Which of 9 crystals of space group C2 has a minimum direct gap of 2.36 eV, within 0.07 eV? To answer this, candidates are calculated one after another using r2SCAN+D3(BJ) in VASP.

The volume per atom of each candidate is known from earlier calculations and is listed below.

\begin{tabular}{lr}
\hline
candidate & volume per atom (Å³) \\
\hline
BiSbTe2Se & 32.4 \\
NbI2O & 27.2 \\
K2Hg3Si2S8 & 24.9 \\
B2AsN & 14.4 \\
ZnGeCl6 & 22.9 \\
K2Hg3Pb2S8 & 28.2 \\
Si2CO6 & 10.2 \\
K2Hg3Ge2S8 & 25.7 \\
K2Hg3Sn2S8 & 27.3 \\
\hline
\end{tabular}

For crystals of space group C2, previous results indicate that the minimum direct gap is mostly smaller where the volume per atom is larger, and the search makes use of this.

The search starts with NbI2O, which gives 1.11 eV. This is too low, so a crystal with a smaller volume per atom comes next: ZnGeCl6, whose volume per atom is 22.9 Å³. It gives 2.95 eV. A straight line through the two most recent results gives an estimated volume per atom of 24.3 Å³ for the target. K2Hg3Si2S8, whose volume per atom of 24.9 Å³ is the nearest available, gives 2.39 eV. This crystal is therefore the one being looked for.